The band gap of InSe (R3m) is to be brought to 1.43 eV, within 0.01 eV, by choosing the pressure. Calculations use HSE06+D3(BJ) in VASP 6.6.1. Structure relaxation had been done separately with r2SCAN+D3(BJ). Only the settings 0, 2, 4 and 6 GPa are available for calculation.

A first calculation at 0 GPa gives 1.15 eV. At the starting setting, which lies at one end of the range, the value came out too low. All remaining candidates lie on one side of this setting. Of these, 4 GPa was run next. Its result is 1.30 eV. A linear estimate from the last two runs places the target near 7.5 GPa. The run at 6 GPa, the nearest available setting, gives 1.43 eV. This run at 6 GPa gives 1.43 eV, which meets the target of 1.43 eV. The search took three runs.

The following table gives every run described above, in the order of execution.

```json
[
  {"pressure (GPa)": 0, "band gap (eV)": 1.15},
  {"pressure (GPa)": 4, "band gap (eV)": 1.30},
  {"pressure (GPa)": 6, "band gap (eV)": 1.43}
]
```